At which biaxial strain in the (010) plane does the density of CoMo2S4 (C2/m) come to 5.659 g/cm³, within 0.010 g/cm³? We answer this with GFN1-xTB calculations in tblite. At present, runs can be done only at -1, 0, +1 and +2 %.

The first result, at 0 %, is 5.617 g/cm³. The value so far is too low. Since stretching a crystal usually lowers its density, the next run used −1 %, which gave 5.687 g/cm³. The target of 5.659 g/cm³ lies between the results for −1 % and 0 %, which are neighbouring settings, but neither result is within tolerance. The closest is −1 %, with 5.687 g/cm³. A straight line between the two results reaches the target at about −0.6 %.